Which of 12 crystals of space group C2/m has a band gap of 2.2 eV, within 0.1 eV? The band gap is calculated with G0W0@PBE in VASP, one candidate at a time. These calculations start from structures already relaxed with PBE+D3(BJ). The following table gives the mean atomic mass, known in advance, for all candidates:

```
candidate  mean atomic mass (u)
NbSe2Br2                  82.13
NbCl4                     46.94
AlCl3                     33.33
Sn3Se4S2                  81.79
As2S3                     49.20
PtSnS4                    73.67
ScAuCl4                   63.95
SnSeS                     76.58
Sb2S3                     67.94
NbBiI8                   131.71
GaSe                      74.35
Li2P3                     21.36
```

Among crystals of space group C2/m, those with a higher mean atomic mass mostly have a smaller band gap. We use this trend to choose the next candidate.

AlCl3 is calculated first and gives 7.9 eV.

Since the result is too high, the next choice is NbBiI8, with a higher mean atomic mass of 131.71 u. The calculation gives 0.9 eV.

This is too low. The next candidate should have a lower mean atomic mass. NbSe2Br2, at 82.13 u, gives 1.3 eV.

The result is below the target, so we pick a crystal with a lower mean atomic mass. This is Sb2S3, with 67.94 u. It yields 1.2 eV.

With Sb2S3, the value went the wrong way. The mean atomic mass alone does not decide the outcome. We go on. Since the result is too low, the next choice is As2S3, with a lower mean atomic mass of 49.20 u. The calculation gives 1.3 eV.

The value falls short. A lower mean atomic mass should help, so NbCl4 (46.94 u) is next. It gives 2.2 eV.

This crystal meets the target. No further candidates are needed.